Among 12 films that contain selenium, one with a surface energy of 0.246 J/m² (tolerance 0.010 J/m²) is sought. Candidates are calculated one by one using PET-MAD-S 1.6 in UPET 0.3.1.

Table of mean nearest-neighbour distances for all candidates, taken from earlier calculations:

\begin{tabular}{lrrr}
\hline
candidate & crystal structure & film & mean nearest-neighbour distance (Å) \\
\hline
GaAgSe2(110) & I-42d & 4.3 Å & 2.390 \\
GaSe(11-20) & NiAs type & 3.8 Å & 2.553 \\
SnPb2Se3(100) & Immm & 8.5 Å & 2.805 \\
GeSe2(110) & I-42d & 8.5 Å & 2.289 \\
Ag2SnSeS2(100) & Cmc2\_1 & 18.3 Å & 2.449 \\
AlAgSe2(110) & I-42d & 6.4 Å & 2.399 \\
Zn4TeSe2S(11-20) & P3m1 & 6.1 Å & 2.380 \\
Zn2CdSeS2(100) & I-4m2 & 7.9 Å & 2.349 \\
Cd5Te2Se2S(11-20) & R3m & 4.5 Å & 2.600 \\
PdSe2(110) & Pa-3 & 8.8 Å & 2.419 \\
MgZnSeS(11-20) & P3m1 & 4.1 Å & 2.312 \\
CdSn4Se5(100) & I4/m & 4.7 Å & 2.706 \\
\hline
\end{tabular}

The choice of candidates follows a trend seen earlier for films that contain selenium. Where the mean nearest-neighbour distance is larger, the surface energy is mostly lower.

Run 1: GeSe2(110), 0.488 J/m². The value exceeds the target. Next is Cd5Te2Se2S(11-20), which has a larger mean nearest-neighbour distance (2.600 Å). Result: 0.259 J/m². Above target. The next candidate, CdSn4Se5(100), has a larger mean nearest-neighbour distance of 2.706 Å and returns 0.333 J/m². Contrary to the guiding rule, CdSn4Se5(100) is further from the target. Other factors besides mean nearest-neighbour distance are involved, and the search goes on. Since the result is above target, SnPb2Se3(100) is chosen for its larger mean nearest-neighbour distance of 2.805 Å. It gives 0.243 J/m². That matches the target of 0.246 J/m², so this crystal is the one sought. The search is complete after four runs.